Target for this search: a change in volume per atom of 2.1 %, within 0.1 %, among 9 point defects in crystals that contain arsenic. Candidates are calculated in turn with PBE in CP2K. Each candidate's distance to the site's neighbours, taken from earlier calculations, appears in the following table.

```
candidate	crystal structure	defect	mean distance to neighbours (Å)
Al2AsP	P3m1	N-doped, cell of 48 atoms	2.0718
In4SbAs3	Amm2	8.33% Sn	2.8436
In4As3P	Pmm2	16.7% Te	2.9470
Al2Ga2InAs5	R3m	Sn-doped, cell of 30 atoms	2.7242
AlGa3In2As6	P3m1	11.1% Si	2.4639
GaInAs2	P-4m2	Mg-doped, cell of 32 atoms	2.6118
SrNi2As2	I4/mmm	10% P, +3% biaxial strain in the (001) plane	2.2347
Ga3In2As4P	I-4m2	12.5% Se	2.6815
Al4AsP3	P-4m2	25% Ge, +1.5% biaxial strain in the (001) plane	2.4637
```

The choice of candidates draws on earlier results for point defects in crystals that contain arsenic, in which those with a larger distance to the site's neighbours mostly show a larger change in volume per atom.

The first candidate is In4As3P with 16.7% Te, with a change in volume per atom of 4.9 %.

Since the result is above the target, Mg-doped GaInAs2 is chosen next for its smaller distance to the site's neighbours of 2.6118 Å. Its result is -0.5 %.

Next, Sn-doped Al2Ga2InAs5 is chosen, since its distance to the site's neighbours of 2.7242 Å lies nearest to the 2.7732 Å given by a straight line through the last two results. It gives 2.6 %.

From the last two results, a straight line points to a distance to the site's neighbours of about 2.7061 Å. Closest to that is Ga3In2As4P with 12.5% Se, with 2.6815 Å, which gives 2.1 %.

This crystal is the one that was looked for, and the search ends here.